This experiment determines, with PET-OMat-S in UPET, the share of Os replaced by Co at which OsSi (P2_13) has a lattice parameter a within 0.01 Å of 4.71 Å. The available settings are limited to 0, 6.25, 12.5 and 25 %, and each run uses one of these.

First setting: 6.25 %. Result: 4.77 Å. This is too high. As the direction is not yet known, a second run is made at 12.5 %, giving 4.75 Å. On a linear estimate the target lies at about 25.0 %. Of the settings available, 25 % is nearest. It gives 4.71 Å. That lies within the tolerance, and no further runs are needed.

The runs described above are listed below in the order in which they were carried out.

| share replaced (%) | a (Å) |
|---|---|
| 6.25 | 4.77 |
| 12.5 | 4.75 |
| 25 | 4.71 |